Target band gap in crystals that contain arsenic

The target is a band gap of 2.27 eV, within 0.06 eV. The candidates are 16 crystals that contain arsenic. They are calculated one after the other with r2SCAN0 in VASP. The geometries used here were relaxed with PBEsol first. The table lists the mean atomic mass of each candidate, which is already known:

| candidate | mean atomic mass (u) |
|---|---|
| Al3As2P (Imm2) | 44 |
| Al2AsP (R3m) | 40 |
| TaCu3As2I2 (Cmm2) | 97 |
| AlInAsP (Pmm2) | 62 |
| B4AsN3 (P-43m) | 20 |
| Al3SbAsP (P3m1) | 51 |
| Al3In2Sb2As3 (Cm) | 78 |
| AlInAs2 (P-4m2) | 73 |
| Mg2AsI (P3m1) | 63 |
| GaAlAs2 (Pmn2_1) | 62 |
| AlAsO4 (I-4) | 28 |
| Mg3As2 (P-3m1) | 45 |
| In6AsP5 (Cm) | 77 |
| AlIn4BAs6 (P3m1) | 79 |
| RbMg4ScAs4 (P2/m) | 53 |
| Ga2AsP (R3m) | 61 |

Among crystals that contain arsenic, those with a higher mean atomic mass mostly have a smaller band gap. We use this trend to choose the next candidate.

We start with AlInAs2, which gives 2.46 eV.

Above target. We move to a higher mean atomic mass and calculate In6AsP5, at 77 u. This gives 2.28 eV.

Its result meets the target of 2.27 eV. This crystal is the answer.